We look for the pressure at which CuSn (NiAs type) has a c-axis product of resistivity and mean free path of 10.267 ×10⁻¹⁶ Ω m², within 0.030 ×10⁻¹⁶ Ω m². All runs use r2SCAN in the unnamed plane-wave code. Runs are possible only at 0, 2, 4 and 6 GPa.

Run 1 at 0 GPa gives 10.176 ×10⁻¹⁶ Ω m². Result of the first run: too low, at the end of the range of settings. The search therefore continues on the one remaining side, with 4 GPa, which gives 10.356 ×10⁻¹⁶ Ω m². The last two runs, joined by a straight line, point to about 2.0 GPa. The nearest setting available is 2 GPa, which gives 10.189 ×10⁻¹⁶ Ω m². The search ends without a match. Between the neighbouring settings 2 GPa and 4 GPa the result crosses 10.267 ×10⁻¹⁶ Ω m², but neither falls within tolerance. 2 GPa comes closest, with 10.189 ×10⁻¹⁶ Ω m², and a straight line between the two gives about 2.9 GPa.